Mean nearest-neighbour distance of FeBiS3 (R3m) as a function of pressure

For FeBiS3 (R3m), the pressure is varied until the mean nearest-neighbour distance is within 0.0030 Å of 2.2635 Å. All runs use PBEsol in VASP 6.6.1. The permitted settings are 0, 2, 4 and 8 GPa. No other values can be requested.

The first run, at 2 GPa, gives 2.3071 Å.

8 GPa is chosen next. The value so far is too high, and pressure usually brings the atoms closer together. The run with 8 GPa gives 2.2618 Å. This is within the tolerance, and the search ends.